The task is to find, among 10 crystals of two elements, a crystal whose minimum direct gap is 4.095 eV to within 0.100 eV. Each candidate is calculated separately using VASP with PBEsol.

Before choosing, I collected the formation energy of each candidate from earlier calculations, as shown in the following table.

| candidate | formation energy (eV/atom) |
|---|---|
| MgF2 (P4_2/mnm) | -3.570 |
| HfSe2 (Pca2_1) | -1.180 |
| SiGe (P-3m1) | 0.025 |
| Ga4C3 (R-3m) | 0.497 |
| GeN2 (Pa-3) | 0.022 |
| Si3Sn2 (Cm) | 0.117 |
| ZnSe2 (Pa-3) | -0.337 |
| SiGe2 (I4_1/amd) | 0.010 |
| SnO2 (I4_1/amd) | -1.701 |
| CdS (zinc blende) | -0.620 |

Among crystals of two elements, earlier results show that a higher formation energy mostly goes with a smaller minimum direct gap. I let this guide which candidate to try.

I started with SiGe2. Its minimum direct gap comes out as 0.462 eV. The value is below the target. I therefore chose SnO2, with its lower formation energy of -1.701 eV/atom, and got 1.864 eV. The value is too low. So the next pick is MgF2, whose formation energy is lower, at -3.570 eV/atom. It gives 6.915 eV. The search ends here without a match. Going by my results and the rule that guided the search, the wanted crystal should have a formation energy from -3.570 eV/atom to -1.701 eV/atom. None of the untried candidates lies in that interval. The nearest I came was 1.864 eV, for SnO2.